Using G0W0@r2SCAN in VASP, the biaxial strain in the (001) plane is varied until the minimum direct gap of Ta3NbO10 (Cm) lies within 0.1 eV of 4.1 eV. Relaxation of the crystal structures had been done beforehand with HSE06. Runs are possible at -1.6, -0.8, 0, +0.8 and +1.6 % only, so the answer has to be one of these settings.

With the setting at 0 %, the first result is 3.3 eV. A second run at +0.8 % is needed, because the value is too low and one point alone does not show the direction. It gives 3.2 eV.

That step was in the wrong direction. On the other side, at −1.6 %, the result is 4.0 eV. That result lies close enough to 4.1 eV, so no further run is needed.